A change in volume per atom of 0.424 %, within 0.100 %, is wanted from one of 10 point defects in crystals that contain arsenic. Calculations with r2SCAN in the unnamed code test the candidates one after another. The table below shows the distance to the site's neighbours of each candidate, as found in earlier calculations.

```json
[
  {"candidate": "Ga2In5As7", "crystal structure": "R3m", "defect": "Ge-doped, cell of 42 atoms", "mean distance to neighbours (Å)": 2.5689},
  {"candidate": "Al3AsN2", "crystal structure": "I-4m2", "defect": "11.1% Se, −0.75% biaxial strain in the (001) plane", "mean distance to neighbours (Å)": 2.3950},
  {"candidate": "GaIn2AsP2", "crystal structure": "Cm", "defect": "Cd-doped, cell of 36 atoms", "mean distance to neighbours (Å)": 2.5671},
  {"candidate": "GaAs", "crystal structure": "zinc blende", "defect": "Ta-doped, cell of 32 atoms", "mean distance to neighbours (Å)": 2.5215},
  {"candidate": "Cd3As2", "crystal structure": "P4_2/nmc", "defect": "Te-doped, cell of 40 atoms", "mean distance to neighbours (Å)": 3.0497},
  {"candidate": "Cu3AsS4", "crystal structure": "I-42m", "defect": "Si-doped, cell of 32 atoms", "mean distance to neighbours (Å)": 2.1549},
  {"candidate": "Ga6Sb3As2P", "crystal structure": "Cm", "defect": "Si-doped, cell of 24 atoms", "mean distance to neighbours (Å)": 2.4035},
  {"candidate": "AlAs", "crystal structure": "zinc blende", "defect": "Li-doped, cell of 32 atoms", "mean distance to neighbours (Å)": 2.5189},
  {"candidate": "Ga2In2AsN3", "crystal structure": "R3m", "defect": "Mg-doped, cell of 32 atoms", "mean distance to neighbours (Å)": 2.1096},
  {"candidate": "Ga2AsP", "crystal structure": "Cm", "defect": "Al-doped, +2% biaxial strain in the (010) plane, cell of 32 atoms", "mean distance to neighbours (Å)": 2.4338}
]
```

A guide for point defects in crystals that contain arsenic: when the distance to the site's neighbours is larger, the change in volume per atom is mostly larger. Earlier results show this. Al-doped Ga2AsP is tried first. Its change in volume per atom is 0.028 %. The result falls short of the target, so a larger distance to the site's neighbours is needed. Li-doped AlAs has 2.5189 Å and gives 0.365 %. That matches the target of 0.424 %. The search ends here.